Task: find the biaxial strain in the (001) plane at which the volume per atom of CoF2 (rutile) reached 11.91 Å³, within 0.03 Å³. Calculations were run with PET-OMat-S in UPET. We could run the calculations at -4.5, -3, -1.5 and 0 %, and at no other settings.

The first run, at 0 %, gave 12.11 Å³.

Result too high. Because stretching a crystal usually gives it more volume, the search moved to −1.5 %, which returned 11.91 Å³. That met the target within the tolerance. The search was closed after two runs.